# How the pressure is chosen to give Ga7InSe7S (P3m1) a wanted density

Here it is shown how the pressure can be found at which the density of Ga7InSe7S (P3m1) equals 5.53 g/cm³ to within 0.03 g/cm³. Each run is a calculation with PET-OMat-S+D3(BJ) in UPET 0.3.1. The choice of settings is limited, since a run can be set up only at 0, 1.5, 3, 4.5 and 6 GPa.

The search is started at 3 GPa, where 5.38 g/cm³ is obtained.
A value that is too low has been obtained. As pressure raises the density, the next run is made at 4.5 GPa. This run yields 5.54 g/cm³.
This is within the tolerance, so the search is complete.